Choice of share of Li replaced by Pb for a set distance to the site's neighbours of Li3Sb (Fm-3m)

Which share of Li replaced by Pb gives Li3Sb (Fm-3m) a distance to the site's neighbours of 2.84 Å? The tolerance is 0.01 Å. Runs with PBE in GPAW settle this. Each run must use one of the settings 0, 4.17, 8.33 and 16.67 %.

Starting at 8.33 % gives a value of 2.94 Å. The target is lower. With one run only, the way to go is unclear. The next run is at 16.67 %. It gives 2.99 Å. The value moved away from the target. A run at 4.17 %, on the other side, is made next. Its result is 2.92 Å. More of the same change is needed. At 0 % the value is 2.84 Å. This is close enough to the target. No further runs are needed.